This search goes through 10 crystals that contain boron to find one with a volume per atom of 8.926 Å³, within 0.600 Å³. The volume per atom is calculated for one candidate at a time, using PBE in the unnamed plane-wave code. The table below gives the mean atomic mass of each candidate, which is known beforehand.

```
candidate	mean atomic mass (u)
Nb3B5 (P4mm)	41.60
B6N (P6mm)	11.27
Sc4BSb3 (P6_3/mmc)	69.49
Al3B2As5 (R3m)	47.72
AuBCl (P-6m2)	81.08
NbB3 (Cu3Au type)	31.33
Na3PdB (Pmm2)	37.24
BP (zinc blende)	20.89
Pd3PtB2 (Pm)	89.33
BP2 (I-42d)	24.25
```

Earlier results for crystals that contain boron show that those with a higher mean atomic mass mostly have a larger volume per atom. We use that to pick the next candidate.

1. The first candidate, Na3PdB, gives 23.724 Å³.
2. That is too high, so we pick a crystal with a lower mean atomic mass next: B6N, whose mean atomic mass is 11.27 u. It gives 8.996 Å³.

The result falls inside the tolerance, so this crystal is the one we were after.